The question is which biaxial strain in the (001) plane brings the maximum zone-centre phonon frequency without LO shift of HfO2 (P4_2/nmc) to 674.9 cm⁻¹, within 2.0 cm⁻¹. It is answered with PBEsol in Quantum ESPRESSO 7.5. The data set covers -1.5, -1, -0.5 and 0 % and no other settings.

We start at 0 %. This gives 664.9 cm⁻¹. The first run used a setting at one end of the range. Its result was too low. Only settings on one side are left. The next run uses -1 % and gives 685.8 cm⁻¹. A linear estimate from the last two runs gives about -0.48 %. We run at the nearest setting, -0.5 %, and get 675.3 cm⁻¹. The target is met within the tolerance. The search ends after three runs.